Using LDA in VASP, I look for the pressure at which AgAuSb2 (Cmmm) reaches a volume per atom of 21.37 Å³, within 0.07 Å³. Runs are available at 0, 1.5, 3 and 4.5 GPa and at no other settings.

At 0 GPa, the result is 21.53 Å³.

My current result is too high, and pressure lowers the volume per atom. I therefore chose 3 GPa and obtained 20.82 Å³.

The results at 0 GPa and 3 GPa bracket the target. I try 1.5 GPa in between and get 21.16 Å³.

The search ends without a match. Results for 0 GPa and 1.5 GPa, adjacent settings, fall on either side of 21.37 Å³, and both are outside the tolerance. 0 GPa comes closest at 21.53 Å³. Interpolating linearly between them, I estimate the target setting at about 0.6 GPa.